Among 11 crystals of 5 elements, one with a minimum optical phonon frequency of 34.50 cm⁻¹ within 3.00 cm⁻¹ is sought. PET-OMat-S calculations in UPET treat one candidate at a time. Known bulk modulus of the candidates, from earlier calculations:

| candidate | structure | bulk modulus (GPa) |
|---|---|---|
| Y2Re4GeSnC2 | Amm2 | 175.88 |
| Cd2Hg2Te2SeS | Pmm2 | 39.30 |
| Hf2PdPtSiGe | Pmm2 | 147.37 |
| MgCdWGeO6 | R3 | 103.20 |
| Al5In3Sb4P2N2 | Cm | 61.51 |
| ZnCd3PbTe4Se | C222 | 34.02 |
| Nb3Ir3Si2GeSn | Pm | 170.85 |
| TiNbAl3RhRu4 | Amm2 | 202.78 |
| MgScGaSnN4 | Pm | 129.28 |
| CuAgHgGeS4 | Ama2 | 53.07 |
| V3Co3Si2GeSn | Pm | 137.89 |

Among crystals of 5 elements, a higher bulk modulus has mostly gone with a higher minimum optical phonon frequency in earlier results. The choice of the next candidate relies on this, within crystals of 5 elements only.

The search begins with Y2Re4GeSnC2, whose minimum optical phonon frequency comes out at 66.01 cm⁻¹. This is too high, so a crystal with a lower bulk modulus is next: MgScGaSnN4, with 129.28 GPa. It gives 100.70 cm⁻¹. MgScGaSnN4 does not follow the rule of thumb, and the bulk modulus evidently is not all that matters. The search goes on. The next candidate, Cd2Hg2Te2SeS, has a lower bulk modulus of 39.30 GPa and gives 20.20 cm⁻¹. Linear estimate: a bulk modulus of about 55.28 GPa. The nearest remaining candidate, CuAgHgGeS4 (53.07 GPa), gives 20.51 cm⁻¹. This is too low, so a crystal with a higher bulk modulus is next: Al5In3Sb4P2N2, with 61.51 GPa. It gives 33.88 cm⁻¹. This matches the target of 34.50 cm⁻¹ within the tolerance, so the crystal is the one looked for.